# Which of the crystals of two elements has the wanted minimum direct gap

Which of 9 crystals of two elements has a minimum direct gap of 1.92 eV, within 0.06 eV? We calculate the minimum direct gap for one candidate at a time, using r2SCAN+D3(BJ) in VASP 6.6.1. The table below gives the mean atomic mass of each candidate, which is known in advance.

| candidate | structure | mean atomic mass (u) |
|---|---|---|
| GaN | zinc blende | 41.87 |
| Sb2Te3 | P-3m1 | 125.26 |
| ZnSe | zinc blende | 72.18 |
| PbBr4 | P-43m | 105.36 |
| ZnTe | zinc blende | 96.49 |
| Li2O | Pn-3m | 9.96 |
| Sn2O3 | C2/m | 57.08 |
| PI3 | P6_3 | 102.92 |
| IrBr3 | C2/m | 107.98 |

A trend from earlier results guides the choice. Among crystals of two elements, those whose mean atomic mass is higher mostly have a minimum direct gap that is smaller. The search opens with PbBr4, whose minimum direct gap turns out to be 0.79 eV. Too low. To bring the value up, we move to a lower mean atomic mass. The next candidate is Sn2O3 with 57.08 u, and it gives 2.21 eV. From the last two points, a straight line gives a mean atomic mass of about 66.94 u for the target. We pick ZnSe, whose mean atomic mass of 72.18 u is nearest, and obtain 1.94 eV. That value is near enough to the target, and we stop here with this crystal.